**Finding the right biaxial strain in the (001) plane for a chosen strain normal to the plane in Mg5Cd2O7 (I4/mmm)**

The goal is a strain normal to the plane of 2.643 % for Mg5Cd2O7 (I4/mmm), give or take 0.200 %. The question is what biaxial strain in the (001) plane gets there. We use PET-MAD-S 1.6 calculations in UPET 0.3.1 to find out. Runs were possible at a fixed set of settings only. These were -3, -1.5, +1.5 and +3 %.

The search begins at +1.5 %, with a result of −1.159 %. The search tries −3 % next and gets 2.536 %. The reason for this choice is simple. The value was too low, and a crystal that is stretched in a plane usually gets thinner across it. The target is reached, and the search ends after two runs.